The aim is the share of Ga replaced by In at which GaCuO2 (R-3m) has a mean nearest-neighbour distance of 1.8832 Å (tolerance 0.0020 Å). Runs were done with PBEsol in VASP. The setting can only take the values 0, 33.3, 66.7 and 100 %.

At 33.3 % the result is 1.8930 Å.

Above the target, and one run cannot tell which way to move. At 100 %: 1.9147 Å.

The last two runs, joined by a straight line, reach the target at roughly 3 %. At 0 %, the nearest possible setting, the result is 1.8820 Å.

The target was 1.8832 Å, and this result is within the tolerance, which ends the search.